## Finding the share of In replaced by Al that brings In (I4/mmm) to a chosen volume per atom

At which share of In replaced by Al does the volume per atom of In (I4/mmm) reach 16.33 Å³, within 0.60 Å³? Calculations with PBE in Quantum ESPRESSO answer this. We can compute the crystal only at 0, 25, 50, 75 and 100 %.

We start at 50 % and obtain 22.25 Å³.

We are above the target but cannot yet tell which way to move, so the next run uses 75 % and returns 19.23 Å³.

A linear estimate from the last two results points to about 99 %. We run the closest setting, 100 %, and get 16.47 Å³.

The value falls inside the tolerance around the target, which ends the search after three runs.